The question addressed was at which biaxial strain in its plane the band gap of WTeSe (single layer) attains 1.419 eV, within 0.030 eV. It was answered by PBEsol calculations performed with GPAW. Calculations can be performed only at the following settings: 0, +1.5, +3 and +4.5 %.

A first calculation was made at 0 %, yielding 1.475 eV. A value above the target was obtained in the first run, which used a setting at one end of the range. The search is therefore continued on the one remaining side, with +1.5 %. The result is 1.319 eV. No setting reaches the target within the tolerance. The target of 1.419 eV lies between the results for the neighbouring settings 0 % and +1.5 %, but neither result is close enough. The closest is obtained with 0 %, at 1.475 eV. A straight line between the two results reaches the target at about +0.5 %.